Which of 13 crystals that contain phosphorus has a band gap of 3.7 eV, within 0.1 eV? The band gap is calculated with r2SCAN in the unnamed plane-wave code, one candidate at a time. Candidates with their known mean atomic mass:

```
candidate             mean atomic mass (u)
NbPO5 (P4/nmm)                          29
TiP (rock salt)                         39
Al6GaP7 (R3m)                           32
CdSnAsP (I2_12_12_1)                    84
CsP4F13 (I-4)                           28
Al4Ga2SbAs3P2 (P1)                      55
InB3Sb2P2 (R3m)                         57
In6Sb3As2P (P3m1)                      103
Cs2CuPBr6 (P4/mmm)                      84
GaAlP2 (Pmn2_1)                         40
In4SbAsP2 (Cm)                          90
Zn3P2 (Ia-3)                            52
Al4Sb3P (P-43m)                         63
```

For crystals that contain phosphorus, earlier results link a higher mean atomic mass to a smaller band gap in most cases, which helps pick the next candidate.

For Cs2CuPBr6, the first candidate, the band gap comes out as 0.0 eV. Below the target. CsP4F13 has a lower mean atomic mass, 28 u, and gives 5.0 eV. By a straight line through the two latest results, the target lies near a mean atomic mass of 43 u. GaAlP2, at 40 u, is nearest and gives 1.8 eV. A straight line through the last two results puts the target at a mean atomic mass of about 33 u. Al6GaP7 comes nearest among those left, at 32 u, and gives 1.8 eV. Since the value is too low, NbPO5 is tried next for its lower mean atomic mass of 29 u. It gives 3.7 eV. A match. Search finished after five runs.